Locating the biaxial strain in the (0001) plane at which AlGaO3 (R32) attains a given band gap

Using GPAW with HSE06@PBE, we determine the biaxial strain in the (0001) plane at which the band gap of AlGaO3 (R32) comes to 5.511 eV, allowing a tolerance of 0.020 eV. Relaxation of the crystal structures had been carried out earlier, with PBEsol. Runs are limited to 0, +0.5, +1 and +1.5 %, and no intermediate settings are available.

The initial calculation at 0 % yields 5.839 eV.

At the extreme setting used first, the value was too high. Settings on one side are therefore the only ones left, and +0.5 % was tried next. It gave 5.730 eV.

A straight line through the last two runs reaches the target at about +1.50 %. The nearest available setting is +1.5 %, which gives 5.499 eV.

This agrees with the target of 5.511 eV within the tolerance, and the search ends after three runs.